In this example we had 9 crystals of space group P3m1 that contain copper and wanted to find one with a degree of spin polarisation near the Fermi level of 43.31 %, within 1.00 %. We calculated the degree of spin polarisation near the Fermi level with PBE in GPAW, one candidate at a time. As a first step, done beforehand, the crystal structures had been relaxed with PBEsol. We already had the mean atomic mass of all candidates, as shown in the table below.

| candidate | mean atomic mass (u) |
|---|---|
| CoCuAg | 77 |
| AlCo3Cu4 | 57 |
| GaCo3Cu4 | 63 |
| CrCuTeSe | 81 |
| CoCuPt | 106 |
| TiCo3Cu4 | 60 |
| FeCoCu | 59 |
| Co5CuPt2 | 94 |
| CoCuRu | 75 |

Among crystals of space group P3m1 that contain copper, a higher mean atomic mass had mostly gone together with a higher degree of spin polarisation near the Fermi level in earlier results. This pattern helped us decide which candidate to try. We started with CoCuPt. Its degree of spin polarisation near the Fermi level was 62.27 %. Since the value was too high, the next candidate needed a lower mean atomic mass. We took CrCuTeSe (81 u), which gave 67.14 %. Here the rule of thumb failed: the result for CrCuTeSe was further from the target than before. Other things besides the mean atomic mass played a part, so we went on. We were above the target. Following the rule of thumb, we tried AlCo3Cu4, whose mean atomic mass of 57 u is lower. The result was 42.94 %. The search was finished. AlCo3Cu4 had a value of 42.94 %, which met the target of 43.31 %, after three runs.